## Tuning of the minimum direct gap of Al2GaN3 (Cm) by biaxial strain in the (001) plane

At which biaxial strain in the (001) plane does the minimum direct gap of Al2GaN3 (Cm) come to 3.2 eV, within 0.1 eV? This is answered by PBE calculations carried out in the unnamed plane-wave code. The settings available for runs are limited to 0, +1.2, +2.4 and +3.6 %.

The first run, at +3.6 %, gives 2.7 eV.

With the end of the range already tried and found too low, the remaining settings all lay on one side. Of these, +2.4 % was chosen next. It gave 2.9 eV.

Not far enough yet. The next run is made further on, at 0 %, and gives 3.2 eV.

This is within the tolerance, and the search ends.